Goal: find the biaxial strain in the (001) plane at which the mean nearest-neighbour distance of Zn2TeSe (Pm) reaches 2.5014 Å, within 0.0010 Å. We run Stillinger-Weber calculations in LAMMPS. The setup allows runs at -2.25, -1.5, -0.75 and 0 % and at no other settings.

We start at 0 % and get 2.5097 Å. We know that stretching a crystal usually moves its atoms apart. With the value too high, the next setting is −0.75 %, and it returns 2.5019 Å. This is within the tolerance, so the search stops here.